We want the volume per atom of HfSi2SnO8 (Imm2) to come to 10.196 Å³, within 0.020 Å³, and ask which biaxial strain in the (001) plane achieves this. The answer comes from PBEsol calculations in VASP. The choice is restricted to -0.8, 0, +0.8 and +1.6 %, since these are the only settings at which a run can be made.

We begin at 0 % and obtain 10.085 Å³. So far the value is too low. Physics gives a clear hint here: stretching a crystal usually gives it more volume. Following that hint, we move to +0.8 % and obtain 10.203 Å³. This result lies within the tolerance, which completes the search. Interpolation between the runs places exactly 10.196 Å³ at about +0.753 %.